## Crystals of two elements selected by maximum zone-centre phonon frequency without LO shift

Calculations with PET-MAD-S 1.6 in UPET 0.3.1, carried out for one candidate at a time, are used to find which of 14 crystals of two elements has a maximum zone-centre phonon frequency without LO shift of 475.9 cm⁻¹ within 9.0 cm⁻¹. Earlier calculations give the mean nearest-neighbour distance of each candidate, as listed in the following table.

| candidate | mean nearest-neighbour distance (Å) |
|---|---|
| AlAs (wurtzite) | 2.4584 |
| Al4Br7 (R-3m) | 2.5438 |
| CaF2 (fluorite) | 2.3606 |
| MgAg (Cmcm) | 2.8205 |
| WMo3 (Immm) | 2.7385 |
| SiGe (Pmm2) | 2.3912 |
| LaGe2 (I4_1/amd) | 2.7680 |
| NbRu2 (I4/mmm) | 2.6555 |
| Mg3P2 (P-3m1) | 2.5837 |
| Zn5Sn7 (I4mm) | 2.7370 |
| TaCu5 (P6_322) | 2.5582 |
| TaP (WC type) | 2.5292 |
| Al2Ge (CdI2 type) | 2.8133 |
| RhSn (NiAs type) | 2.6760 |

In earlier work on crystals of two elements, crystals with a larger mean nearest-neighbour distance were mostly found to have a lower maximum zone-centre phonon frequency without LO shift. The search uses this tendency to select candidates.

1. The initial calculation, for TaP, yields 357.3 cm⁻¹.
2. A result below the target calls for a crystal with a smaller mean nearest-neighbour distance. The next candidate, SiGe (2.3912 Å), gives 477.8 cm⁻¹.

With its result inside the tolerance, this crystal is the one sought, and no further candidates are examined.